Calculations with SevenNet-l3i5 in SevenNet are made one candidate at a time, to find which of 12 crystals of space group P3m1 that contain carbon has a mean nearest-neighbour distance of 2.08 Å, within 0.03 Å.

Known values of mean atomic mass for all candidates are collected below.

```
candidate    mean atomic mass (u)
TaMoAsC                        91
K2Pb2CS                        89
Ti2TaMoCN3                     53
Si5Ge2C3                       32
HfTaC                         124
K2Sn2CS                        60
TiSiC2                         25
Ti3Ta3Al2C4                    66
Si7GeC8                        23
K2Ge2CS                        45
VSiSnC                         52
Ta2VCN2                        75
```

A useful pattern holds for crystals of space group P3m1 that contain carbon in earlier results: a higher mean atomic mass mostly comes with a larger mean nearest-neighbour distance.

A calculation for Ta2VCN2 opens the search and yields 2.17 Å. Too high, then. Next is Ti3Ta3Al2C4, whose mean atomic mass of 66 u is lower, and it yields 2.27 Å. That result for Ti3Ta3Al2C4 does not fit the rule of thumb, showing that more than mean atomic mass is at play. More candidates remain to be tried. Since the value is above the target, K2Ge2CS follows, its mean atomic mass of 45 u being lower. It returns 2.54 Å. Here K2Ge2CS goes the wrong way, which shows that mean atomic mass is not the whole story. The search continues. Since the value is above the target, Si7GeC8 follows, its mean atomic mass of 23 u being lower. It returns 1.90 Å. The last two points suggest, along a straight line, a mean atomic mass near 29 u. Among those left, Si5Ge2C3 is closest at 32 u, and its result is 2.10 Å. This is the crystal the search was looking for, found after five runs.